## Locating a crystal with a chosen maximum atomic orbital moment among point defects in crystals that contain oxygen

Our target is a maximum atomic orbital moment of 0.048 μB, within 0.005 μB, among 14 point defects in crystals that contain oxygen. Candidates are calculated one at a time with PBEsol+SOC in VASP. The crystal structures had been relaxed with HSE06 before these calculations.

We start from the maximum atomic spin moment values of the candidates, which earlier calculations have already provided.

```
candidate  crystal structure                      defect  max. spin moment of an atom (μB)
V2O5                    C2/c                       10% N                              0.56
In2O3                   R-3c                      25% Cu                              0.88
Li3PO4                Pmn2_1  Br-doped, cell of 32 atoms                              0.26
MgWO4                   P2/c                      25% Cu                              0.61
BaLa2PdO5             P4/mbm  Fe-doped, cell of 36 atoms                              1.92
Si2N2O                Cmc2_1  Ir-doped, cell of 60 atoms                              0.50
HfO2                P4_2/nmc  Cr-doped, cell of 24 atoms                              1.84
BaMoO4                I4_1/a  Ti-doped, cell of 24 atoms                              0.56
Li3NbO4                I-43m   N-doped, cell of 32 atoms                              0.46
HfSiO4              I4_1/amd                       25% V                              1.00
TiO2                P4_2/mnm  Cr-doped, cell of 24 atoms                              1.89
Y2Si2O7                 C2/m   B-doped, cell of 33 atoms                              0.53
La2MgHfO6             P2_1/c                     8.33% N                              0.49
Ta2O5                   Pmmn                      25% Cr                              0.97
```

Among point defects in crystals that contain oxygen, a larger maximum atomic spin moment has mostly gone together with a larger maximum atomic orbital moment in earlier results. This trend guides which candidate we try next.

We begin with HfSiO4 with 25% V, whose maximum atomic orbital moment comes out at 0.036 μB. This is too low, so we turn to a crystal with a larger maximum atomic spin moment: Cr-doped TiO2, whose maximum atomic spin moment is 1.89 μB. It gives 0.075 μB. To bring the result down, we pick a crystal with a smaller maximum atomic spin moment, namely Cr-doped HfO2 (1.84 μB), and obtain 0.038 μB. At this point the search ends without a match. Going by the results so far and the rule that guided the search, the crystal we are looking for should have a maximum atomic spin moment between 1.84 μB and 1.89 μB, yet none of the untried candidates falls in that range. The closest we came was Cr-doped HfO2, with 0.038 μB.